This part looks for a crystal among 13 crystals that contain nitrogen whose band gap is 0.69 eV, with a tolerance of 0.08 eV. Candidates are calculated one after the other with rSCAN, using GPAW. Before these calculations, the crystal structures were relaxed with PBEsol, which is another method.

The mean atomic mass of each candidate is already known and is listed in the table below.

```
candidate          mean atomic mass (u)
AlGaIn4N6 (Pm)                       53
AlWN2 (P3m1)                         60
YSc4InN6 (P4mm)                      39
Ca3BiN (Pm-3m)                       69
TiPtN2 (R-3m)                        68
Ba3BiN (Pm-3m)                      127
MgTiIn2N4 (P-6m2)                    45
YSc4GaN6 (P4mm)                      35
YGa3N4 (P3m1)                        44
Nb2CrN3 (P-6m2)                      47
GaAlN2 (R3m)                         31
YScN2 (P3m1)                         40
AlBiN2 (P4/mmm)                      66
```

For crystals that contain nitrogen, previous calculations suggest that a higher mean atomic mass usually goes together with a smaller value of the band gap. The search made use of this trend.

TiPtN2 is calculated first, with a result of 0.00 eV. Since the result is below the target, a crystal with a lower mean atomic mass is chosen next. This is AlGaIn4N6, whose mean atomic mass is 53 u, and it gives 0.50 eV. A linear estimate points to a mean atomic mass of about 47 u. Among the remaining crystals, Nb2CrN3 is closest (47 u). For it, 0.00 eV is found. The result for Nb2CrN3 moved away from the target, against the rule of thumb, so the mean atomic mass is not all that counts. The search goes on from here. Since the result is below the target, a crystal with a lower mean atomic mass is chosen next. This is GaAlN2, whose mean atomic mass is 31 u, and it gives 3.36 eV. A straight line through the two latest results points to a mean atomic mass near 44 u. The remaining candidate closest to this is YGa3N4 (44 u). The calculation yields 2.01 eV. The value is too high. The next choice is therefore MgTiIn2N4, which has a higher mean atomic mass of 45 u, and its result is 0.66 eV. This result is close enough to the target of 0.69 eV, so the search ends with this crystal after six runs.